Locating the share of Br replaced by Cl at which CsPbBr3 (cubic perovskite) reaches a set mean nearest-neighbour distance

The task is to find the share of Br replaced by Cl that puts the mean nearest-neighbour distance of CsPbBr3 (cubic perovskite) at 3.13 Å, with a tolerance of 0.01 Å. We calculate with MACE-MPA-0, using MACE. The available settings are 0, 33.3, 66.7 and 100 %. There are no runs at any other setting.

We start at 0 %. That gives 3.26 Å.

Too high at an extreme setting means the search can only move one way. The next run uses 33.3 % and returns 3.18 Å.

On a straight line through the last two results, the target sits at about 54 %. At 66.7 %, the nearest setting, we get 3.14 Å.

That meets the target of 3.13 Å within the tolerance, which ends the search.